This entry seeks the strain along [100] under uniaxial stress at which Mg3ZnO4 (Imm2) has a mean nearest-neighbour distance of 2.0217 Å. A deviation of 0.0007 Å is accepted. The runs use PBEsol in SIESTA. Only the settings -2, -1, 0, +1 and +2 % are available for runs.

At 0 % the result is 2.0149 Å. The result up to now is too low. The relevant fact is that stretching a crystal usually moves its atoms apart. This points toward +1 %. At +1 % the value is 2.0182 Å.

The last two runs define a straight line. It meets the target at about +2.1 %. At +2 %, the nearest setting, the value is 2.0217 Å. The result matches the target of 2.0217 Å within the tolerance. The search stops after three runs.